At which pressure does the minimum direct gap of Rb12IBr10Cl (C2/m) come to 5.0 eV, within 0.1 eV? Calculations with HSE06@PBE in GPAW answer this. The geometries used here come from an earlier relaxation with r2SCAN. Runs are available only at the following settings: 0, 1.5, 3 and 4.5 GPa.

At 3 GPa, the first result is 5.2 eV. This is above the target. One run does not show which direction to go, so a second run is made at 1.5 GPa. It gives 5.0 eV. The result meets the target of 5.0 eV within tolerance. The search ends after two runs.